**Screening crystals of space group Pm-3m for a target Young's modulus**

Problem: find a crystal among 14 crystals of space group Pm-3m with a Young's modulus of 188 GPa, within 10 GPa. Method: calculate the Young's modulus with PET-OMAD-S in UPET 0.3.1, candidate by candidate.

The table below lists the volume per atom of every candidate, taken from earlier calculations.

| candidate | volume per atom (Å³) |
|---|---|
| Y4AsP3 | 22.5 |
| S | 16.2 |
| Cd8Cu3Pt | 20.0 |
| Ca4S3O | 20.5 |
| K4Cl3F | 28.2 |
| La4SbP3 | 28.8 |
| Na4I3Br | 31.3 |
| ZrHf3C4 | 12.4 |
| Y3AlC | 22.6 |
| Hf3TiN4 | 10.9 |
| BaPb3Se4 | 30.3 |
| Sr3BiN | 27.6 |
| Sc3PbSe4 | 22.0 |
| Ca3ZnO4 | 12.6 |

The choice is guided by earlier results for crystals of space group Pm-3m, in which a larger volume per atom mostly comes with a lower Young's modulus.

Our first choice is Ca4S3O, and its Young's modulus is 112 GPa.

To bring the value up, we pick a crystal whose volume per atom is smaller: S, at 16.2 Å³. The result is 55 GPa.

The rule of thumb fails for S, whose result moved away from the target. So the volume per atom is not the whole story. We continue the search. To bring the value up, we pick a crystal whose volume per atom is smaller: ZrHf3C4, at 12.4 Å³. The result is 373 GPa.

The linear estimate from the last two results is a volume per atom of about 14.6 Å³. Of the crystals left, Ca3ZnO4, at 12.6 Å³, is nearest, and it gives 188 GPa.

The search is therefore complete after four runs, and this crystal is the answer.